For BN (P6_3/mmc), the strain along [1-100] under uniaxial stress is varied until the volume per atom comes to 9.223 Å³ within 0.005 Å³. Method: GFN1-xTB, program: tblite 0.8.0. Calculations can be carried out at 0, +0.5, +1 and +1.5 % and at no other settings.

A first run at 0 % gives 9.189 Å³. The value so far is too low. Since stretching a crystal usually gives it more volume, the next setting was taken on the side this indicates: +1 %, which gave 9.255 Å³. The last two runs, joined by a straight line, put the target near +0.52 %. At +0.5 %, the nearest available setting, 9.222 Å³ is obtained. This is within the tolerance, and the search ends.